At which strain along [0001] under uniaxial stress does the volume per atom of TiTaSi2C4 (P3m1) reach 12.129 Å³, within 0.010 Å³? We answer this with PBE calculations in GPAW. The choice is restricted to the settings -1.5, 0, +1.5 and +3 %, since runs are possible at these values only.

Our first run is at 0 % and gives 12.215 Å³. It is well established that stretching a crystal usually gives it more volume. With the current value too high, the sensible next choice is −1.5 %, and it yields 12.125 Å³. That is within the tolerance, so the search stops here. An interpolation between the runs places the exact value of 12.129 Å³ at roughly −1.43 %.